This search looks for the pressure at which the density of Si2SnC (Pmm2) equals 4.746 g/cm³, to within 0.020 g/cm³. All runs are done with PBE in CP2K 2026.2. Only 0, 2.5, 5 and 10 GPa are possible as settings for the runs.

A first run at 0 GPa gives 4.338 g/cm³. The current result is too low, and pressure raises the density. The search therefore continues with 5 GPa, which gives 4.554 g/cm³. A straight line through the last two runs reaches the target at about 9.4 GPa. The nearest available setting is 10 GPa, which gives 4.743 g/cm³. That meets the target within the tolerance, so the search finishes with three runs.